### Matching a wanted mean nearest-neighbour distance within crystals of space group I-4m2

We search 12 crystals of space group I-4m2 for a mean nearest-neighbour distance of 2.496 Å, within 0.030 Å. Each candidate is calculated in turn with PET-OMAD-S in UPET 0.3.1.

For all candidates, the mean atomic mass is known in advance. It is given below.

| candidate | mean atomic mass (u) |
|---|---|
| Ga2GeS4 | 49 |
| Si3GeC2 | 30 |
| AlGa2Bi2N5 | 65 |
| Al2Ga3N5 | 33 |
| GaGe | 71 |
| Mg2CdS3 | 43 |
| GaInSbAs | 95 |
| In2GeTe4 | 116 |
| Al5AsP4 | 33 |
| TiTaNb2C4 | 58 |
| ZrGeO4 | 38 |
| BaSrSi4 | 56 |

The choice follows a trend seen in earlier results for crystals of space group I-4m2. Those with a higher mean atomic mass mostly have a larger mean nearest-neighbour distance. The first candidate is Al2Ga3N5. Its mean nearest-neighbour distance comes out at 1.920 Å. This lies below the target. We therefore try GaGe, whose mean atomic mass is higher, at 71 u. Its result is 2.648 Å. A linear estimate from the last two results points to a mean atomic mass near 63 u. The closest remaining candidate is AlGa2Bi2N5 (65 u). Its result is 2.037 Å. The search aimed at 2.496 Å. From the results and the guiding rule, the mean atomic mass of the wanted crystal should fall between 65 u and 71 u. No untried candidate lies there. The value for GaGe, 2.648 Å, came closest. The search therefore ended without a result.